Which of the crystals that contain gallium has the wanted formation energy?

Out of 8 crystals that contain gallium, which one has a formation energy of -1.5210 eV/atom (within 0.0070 eV/atom)? To find out, we calculated the formation energy for the candidates one after the other, using r2SCAN in VASP. We start from the mean nearest-neighbour distances of the candidates, which were calculated before:

```
candidate,structure,mean nearest-neighbour distance (Å)
Al5GaN6,P3m1,1.90
Al5Ga3In4As6P6,P1,2.44
GaSb,R-3m,2.57
AlGa2In3As6,Cm,2.52
Ga8As5P3,P2,2.40
Ga5BP2N4,P3m1,1.93
Ga3SbP2,P3m1,2.40
GaAuHg2Se3S,Cm,2.44
```

Earlier results for crystals that contain gallium show that those with a larger mean nearest-neighbour distance mostly have a higher formation energy. We used this to guide which candidate to try. First we calculated Ga3SbP2: -0.3426 eV/atom. Since this is too high, the next candidate should have a smaller mean nearest-neighbour distance. We chose Al5GaN6 (1.90 Å) and got -1.5193 eV/atom. Since this is within the tolerance of the target, we can stop here.